### Finding the biaxial strain in the (001) plane that gives ZrHf2MoO8 (P2) a chosen mean nearest-neighbour distance

I tried to determine the biaxial strain in the (001) plane at which ZrHf2MoO8 (P2) reaches a mean nearest-neighbour distance of 2.041 Å, allowing a deviation of 0.002 Å. All runs were done with PBE in VASP. Runs were possible only at -0.8, 0, +0.8 and +1.6 %, so I had to choose from these values.

The first calculation was at 0 %, and the result was 2.051 Å. The value so far was too high. Since stretching a crystal usually moves its atoms apart, I moved to -0.8 %, which gave 2.040 Å. That is close enough to the target of 2.041 Å, and the search ended after two runs.